To find the pressure at which GaAl3N4 (P-43m) has a density of 4.20 g/cm³, within 0.01 g/cm³, a series of MS2 calculations was run in VASP 6.6.1. Only the settings 0, 4, 8, 12 and 16 GPa were available for the runs.

The search begins at 12 GPa, with a result of 4.27 g/cm³. At this point the result is too high. It is known that pressure raises the density. This points the search toward 4 GPa, where the value is 4.13 g/cm³. A linear estimate from the last two results places the target near 8.0 GPa, so the next run is at 8 GPa, the closest available setting. It yields 4.20 g/cm³. The result lies within the tolerance, and the search is complete after three runs.